### Identifying, among crystals that contain germanium, a crystal with the required band gap

There are 12 crystals that contain germanium to choose from, and the aim is a band gap of 3.9 eV, within 0.1 eV. Each candidate's band gap is computed separately at the TASK level in GPAW 26.7.0. All structures had been relaxed beforehand at the r2SCAN level. The mean atomic mass is already known for every candidate and is listed in the following table.

\begin{tabular}{lrr}
\hline
candidate & structure & mean atomic mass (u) \\
\hline
SiGe3O8 & Cmmm & 31.16 \\
Sc2GeTe2Se2 & I-4m2 & 82.24 \\
CsGeI3 & cubic perovskite & 117.25 \\
MgGeSnO5 & Amm2 & 36.95 \\
SiGeO4 & P2\_1/c & 27.45 \\
Zn2Ge2SbAsP2 & P1 & 66.83 \\
ZrSi2Ge4SnO16 & Cm & 33.86 \\
MgGeN2 & R-3m & 31.24 \\
HfGeO4 & Cmmm & 52.52 \\
Ge2SeS & R-3m & 64.07 \\
Si2GeSn & Pmm2 & 61.88 \\
Si7Ge & I-42m & 33.65 \\
\hline
\end{tabular}

In earlier results for crystals that contain germanium, the mean atomic masses and band gaps have mostly moved in opposite directions, a higher mean atomic mass usually meaning a smaller band gap. The selection follows this pattern.

1. The calculation for ZrSi2Ge4SnO16, the first candidate, yields 3.6 eV.
2. This is too low, so a crystal with a lower mean atomic mass is taken next: SiGe3O8, whose mean atomic mass is 31.16 u. It gives 3.9 eV.

As the value lies within the tolerance of the target, this crystal is the one sought, found after two runs.